The aim is to find the biaxial strain in the (010) plane at which the minimum direct gap of ScInCu2O4 (C2/m) equals 1.25 eV to within 0.01 eV. I use PBEsol calculations carried out with VASP. The settings available to me were 0, +1, +2 and +3 %, and I have no results in between.

The initial run at +3 % gives a value of 1.05 eV. My first result, obtained at one limit of the settings, was below the target. With only one direction left to explore, I ran +1 % next and obtained 1.19 eV. Drawing a straight line through the two most recent results, I place the target at about +0.1 %. The calculation at 0 %, the closest setting available, yields 1.25 eV. This matches the target of 1.25 eV within the tolerance, so I stopped the search after three runs.